Runs with LDA in GPAW 26.7.0 were carried out on Sr6SnPbO2 (P4/mmm) to find the share of Sr replaced by Ba that gives a volume per atom of 26.7 Å³, within 0.4 Å³. The runs are limited to 0, 33.3, 50, 83.3 and 100 %, and no other settings can be calculated.

A first run was made at 0 %, giving 25.7 Å³.

Since the first run, at an extreme setting, gave a value that was too low, the settings on one side only are left. The next run is made with 33.3 %, giving 27.5 Å³. Between the neighbouring settings 0 % and 33.3 %, the results pass the target of 26.7 Å³, yet neither is within the tolerance. It is estimated by linear interpolation that the target is reached at about 18 %. The closest value obtained is 27.5 Å³, with 33.3 %.